**Dependence of the lattice parameter c of TaNbN2 (Pmm2) on pressure**

A target lattice parameter c of 5.0354 Å for TaNbN2 (Pmm2), within 0.0010 Å, is approached by varying the pressure, with each run computed using AM05 in VASP 6.6.1. Only the settings 0, 1.5, 3 and 6 GPa were accessible to the calculations.

The first run, at 0 GPa, gives 5.0655 Å. The current value was too high. Given that pressure usually shortens the lattice parameters, a run at 1.5 GPa was carried out, and 5.0578 Å was found. Linear estimation based on the last two runs gives a setting of about 5.9 GPa. The run at 6 GPa, the closest available, results in 5.0356 Å. The target of 5.0354 Å is thus met within the tolerance, and no further runs were required.